### Target density for TiFe (CsCl type): a scan over biaxial strain in the (001) plane

At which biaxial strain in the (001) plane does TiFe (CsCl type) have a density of 6.656 g/cm³, to within 0.020 g/cm³? We address this with r2SCAN calculations in the unnamed code. Calculations could be carried out at 0, +1.2, +2.4 and +3.6 % and at no other settings.

At 0 %, the calculation yields 6.793 g/cm³.

The result so far is too high. It is known that stretching a crystal usually lowers its density. The next run therefore uses +1.2 %. It gives 6.666 g/cm³. The result falls within the tolerance. In total, the search took two runs.